# Finding the biaxial strain in the (100) plane that gives MgSiO3 (C2/m) a chosen maximum zone-centre phonon frequency without LO shift

For MgSiO3 (C2/m), a maximum zone-centre phonon frequency without LO shift of 1023 cm⁻¹ is targeted, with a tolerance of 4 cm⁻¹. The biaxial strain in the (100) plane is varied, and each setting is calculated with LDA in VASP 6.6.1. The available runs cover the settings -3, -1.5, 0, +1.5 and +3 %. No other setting can be run.

A first calculation is made at 0 %. It yields 1042 cm⁻¹. The result lies above the target. To find the direction, a second run follows at +1.5 %, giving 1022 cm⁻¹. This result lies within the tolerance, so the search ends here.